# Finding a suitable volume per atom among crystals of space group P2_1/m

We ask which of 12 crystals of space group P2_1/m has a volume per atom of 22.729 Å³, within 0.600 Å³. The volume per atom is calculated with PBE+D3(BJ) in the unnamed plane-wave code, one candidate at a time.

The following table gives the mean atomic mass, already available for all candidates.

| candidate | mean atomic mass (u) |
|---|---|
| PtTeS | 118 |
| VSnSeS3 | 57 |
| Nb2O5 | 38 |
| CdBiClO2 | 78 |
| Ta2O5 | 63 |
| SiGeSe2S2 | 54 |
| HfTeSe | 128 |
| Sn2PbO3 | 82 |
| MoTeSe | 101 |
| V2O5 | 26 |
| BiSbTe2Se | 133 |
| GeSnSe2S2 | 69 |

The choice of candidates is guided by earlier results for crystals of space group P2_1/m, in which a higher mean atomic mass usually came with a larger volume per atom.

We begin with Ta2O5, for which the calculation gives 12.605 Å³. Since the value is too low, we move to a crystal with a higher mean atomic mass, namely HfTeSe at 128 u. Its result is 27.013 Å³. A linear estimate from the last two results suggests a mean atomic mass near 109 u. The closest remaining candidate is MoTeSe, with 101 u, which yields 22.377 Å³. That crystal meets the target within the tolerance, so the search concludes here, having taken three runs.